The goal is the strain along [010] under uniaxial stress that brings the minimum direct gap of La4Cu2AgAuSe8 (P2) to 0.990 eV, within 0.007 eV. We calculate with PBEsol in VASP 6.6.1. Runs exist only at the following settings: -3, -1.5, 0, +1.5 and +3 %.

Starting at 0 %, the calculation gives 0.954 eV. Since the value is too low and one run gives no direction, the next run goes to +1.5 %. It returns 0.992 eV. The result is close enough to the target, and no further run is needed.